A search of crystals of space group Pm for a prescribed shear modulus

Among 12 crystals of space group Pm, we seek a crystal whose shear modulus equals 23 GPa to within 3 GPa. Candidates are calculated one after the other with PET-OMat-S, using UPET. Values of the volume per atom are available for every candidate from prior calculations. They are given in the table.

```
candidate      volume per atom (Å³)
Y3Sc3FeSbP                   22.783
Zr4Pd3PtGe4                  17.395
CoNi2PdB4                     8.629
V3Co3Si2GeSn                 14.349
Ge12SnC3                     19.553
AlGa3SbAs3                   25.305
Si5Ge6Sn                     23.107
Ta4W2CN5                     11.400
Zn7CdTe4Se2S2                26.430
TiNb5CrWC4                   13.360
Ta2PtWSi4                    15.143
In4SbAsP2                    29.678
```

The selection relies on a trend found earlier for crystals of space group Pm: a larger volume per atom mostly accompanies a lower shear modulus.

Starting with Ge12SnC3, one obtains 40 GPa.

Since the value is too high, the search moves to a larger volume per atom and takes Y3Sc3FeSbP (22.783 Å³), which yields 36 GPa.

Being above the target, the result points to a crystal with a larger volume per atom. For AlGa3SbAs3, with 25.305 Å³, the calculation gives 35 GPa.

This is too high, so a crystal with a larger volume per atom is taken next: Zn7CdTe4Se2S2, with a volume per atom of 26.430 Å³. It gives 22 GPa.

Since this crystal matches the target of 23 GPa, the search concludes with it.